The effective electron mass of crystals of three elements and the search for a target value

Task: find which of 14 crystals of three elements has an effective electron mass of 0.401 mₑ within 0.010 mₑ, calculating the effective electron mass with LDA in ABINIT for one candidate at a time.

Earlier calculations give the band gap of each candidate:

```
candidate  structure  band gap (eV)
KCdP          P4/nmm           0.56
B3AsP2          P3m1           1.01
AlBN2            R3m           2.87
AlBN2          P-4m2           3.03
SnSiO4         F-43m           3.10
AlBN2           P3m1           4.10
BaIF          P4/nmm           3.66
PbIF          P4/nmm           1.52
LiZnN          P-43m           1.05
Al3InO6           R3           3.94
Si2CO6            C2           6.31
GaAlN2           R3m           2.84
MgP2O6          C2/m           5.29
GaAlN2         P-4m2           3.11
```

For crystals of three elements, earlier results link a larger band gap mostly to a larger effective electron mass. The next candidate is picked accordingly.

1. First: MgP2O6, giving 0.487 mₑ.
2. The result is too high. AlBN2 (P3m1), with the smaller band gap of 4.10 eV, follows and gives 0.487 mₑ.
3. Too high, hence AlBN2 (P-4m2), with band gap 3.03 eV, which is smaller. It gives 0.420 mₑ.
4. A linear estimate places the target near a band gap of 2.73 eV. Of the remaining candidates, GaAlN2 (R3m) (2.84 eV) is closest and yields 0.253 mₑ.
5. Too low. Next is AlBN2 (R3m), whose band gap is larger (2.87 eV). Result: 0.402 mₑ.

This crystal is therefore the answer, found after five runs.